# Biaxial strain in the (100) plane and the band gap of WMoSe2S2 (Cm)

PBE+D3(BJ) calculations in VASP locate the biaxial strain in the (100) plane that gives WMoSe2S2 (Cm) a band gap of 0.78 eV, within 0.01 eV. The setup permits calculations at -1, -0.5, 0, +0.5 and +1 % and at no other settings.

Starting at 0 %, the result is 0.74 eV. That is too low, and one run does not show which way to go, so the second run uses -1 %. It gives 0.78 eV. That meets the target of 0.78 eV within the tolerance, and the search stops.